Which of the crystals with the zinc-blende structure has the transverse speed of sound I want?

Among 10 crystals with the zinc-blende structure I want to find one with a transverse speed of sound of 2.85 km/s, within 0.10 km/s. The transverse speed of sound is computed with AM05 in VASP 6.6.1 for one candidate after another. Here is the mean nearest-neighbour distance of each candidate, as found in earlier calculations.

```
candidate  mean nearest-neighbour distance (Å)
GaSb                                    2.6529
CdSe                                    2.6468
CuSe                                    2.3447
HgSe                                    2.6712
BeS                                     2.0998
GaAs                                    2.4545
GaN                                     1.9462
ZnS                                     2.3271
ZnO                                     1.9776
SnC                                     2.1789
```

Among crystals with the zinc-blende structure, a larger mean nearest-neighbour distance has mostly gone with a lower transverse speed of sound in earlier results, so I let that steer the search.

The first candidate is CuSe. It gives 1.34 km/s.

The result is too low. The next candidate should have a smaller mean nearest-neighbour distance, so I take GaN, with 1.9462 Å, and obtain 4.20 km/s.

Drawing a straight line through the two latest points, I expect the target at a mean nearest-neighbour distance of about 2.1343 Å. I take BeS, at 2.0998 Å, the nearest one left, and obtain 5.25 km/s.

The result for BeS moved away from the target, against the rule of thumb, so the mean nearest-neighbour distance is not all that matters. I carry on with the search. Since the value lies above the target, I choose a crystal with a larger mean nearest-neighbour distance. This is ZnS (2.3271 Å), which gives 2.91 km/s.

That is within the tolerance, so this is the crystal I was looking for.